### Finding the share of Hf replaced by Zr that gives Hf3Si3N8 (R3) a chosen refractive index

The question here is at which share of Hf replaced by Zr the refractive index of Hf3Si3N8 (R3) reaches 2.62, within 0.01. We answer it with PBEsol calculations in the unnamed plane-wave code. Keep in mind that runs are possible only at 0, 33.3, 66.7 and 100 %, and at no other setting.

Starting at 66.7 %, we get 2.65. The result is too high, and we need a second point to know which way to move. At 0 % we get 2.59.

The linear estimate from the last two runs is about 33 %. We take 33.3 %, the nearest setting we have, which gives 2.62. This result is close enough to the target of 2.62, which ends the search.

To keep track, this is the full list of runs, in the order they were done.

| share replaced (%) | long-wavelength refractive index |
|---|---|
| 66.7 | 2.65 |
| 0 | 2.59 |
| 33.3 | 2.62 |